Finding the strain along [11-20] under uniaxial stress that gives InGaZnO4 (R3m) a target density

We determine the strain along [11-20] under uniaxial stress at which the density of InGaZnO4 (R3m) reaches 6.10 g/cm³ within 0.01 g/cm³, using optB88-vdW calculations in CP2K. The accessible settings are limited to -4.5, -3, -1.5 and 0 %.

At −1.5 %, the initial calculation yields 6.13 g/cm³.
Physical reasoning sets the next step: stretching a crystal usually lowers its density. As the value is too high, the search continues at 0 % and obtains 6.10 g/cm³.
Agreement with the target of 6.10 g/cm³ is within the tolerance, which concludes the search after two runs.